The goal is a density of 7.58 g/cm³ for Ni5Te8 (P-3m1), with a tolerance of 0.01 g/cm³. We vary the biaxial strain in the (11-20) plane and calculate each case with PBE in VASP 6.6.1. Runs can only be made at -0.8, 0, +0.8 and +1.6 %.

Our first run is at +1.6 %. It yields 7.51 g/cm³. Here the result is too low. Since stretching a crystal usually lowers its density, we can tell where to look rather than guess. The next run uses +0.8 %, and it yields 7.59 g/cm³. This is within the tolerance of the target, so the search ends after two runs. The runs can also be interpolated. This gives about +0.900 % as the setting for exactly 7.58 g/cm³.